Using VASP with PBE, we search for the thickness of a film with (110) faces at which the mean nearest-neighbour distance of BN (zinc blende) equals 1.487 Å, allowing 0.002 Å. Runs can be performed at 5.1, 6.4, 7.7 and 9 Å, but not at any intermediate setting.

A first run at 7.7 Å gives 1.516 Å. Too high so far. To see which way to move, we add a run at 5.1 Å, giving 1.487 Å. This is within the tolerance, so the search ends here after two runs.